Which of 12 crystals that contain aluminium has a density of 5.0 g/cm³, within 0.1 g/cm³? This was determined by calculating the density of one candidate at a time in VASP with PBEsol.

The following table lists the mean atomic mass of the candidates, which is known beforehand.

\begin{tabular}{lr}
\hline
candidate & mean atomic mass (u) \\
\hline
NaAlTe2 (I-42d) & 76.29 \\
AlGa3InSb4As (Cm) & 91.29 \\
Y2AlN3 (Immm) & 41.14 \\
Ta2AlC (R-3m) & 100.22 \\
Mg3Al2Si3N8 (Pm) & 20.20 \\
Al2GaAsP2 (Cm) & 43.43 \\
Al7InN8 (P3m1) & 25.98 \\
Na4AlAgSn2 (C2/m) & 58.03 \\
Al2GaIn2Sb3As2 (Pm) & 86.85 \\
AlInS3 (R32) & 47.60 \\
Al2In2As3N (R3m) & 65.30 \\
AlGa4In2As7 (Imm2) & 75.71 \\
\hline
\end{tabular}

Since earlier results for crystals that contain aluminium show that a higher density is mostly found together with a higher mean atomic mass, the candidates were chosen accordingly. Al2GaAsP2 was calculated first and gives 3.4 g/cm³. Too low a value is obtained, so the search moves to a higher mean atomic mass. Al2In2As3N, at 65.30 u, gives 4.9 g/cm³. This crystal meets the tolerance and is the one that was looked for.